The lattice parameter a of AlCdSbTe (R3m) depends on the share of Al replaced by Ga. We look for the share of Al replaced by Ga that gives 7.708 Å, within 0.002 Å. For this we run r2SCAN calculations in the unnamed code. The runs are limited to 0, 33.3, 66.7 and 100 %.

We begin with 100 %. This gives 7.696 Å. The first run was made at an extreme setting. Its result was too low. That leaves only the settings on one side. The next choice is 33.3 %, which gives 7.718 Å. By a straight line through the last two points, the target lies at about 64 %. We run at 66.7 %, the nearest setting. This gives 7.707 Å. This value is close enough to the target. No further runs are needed.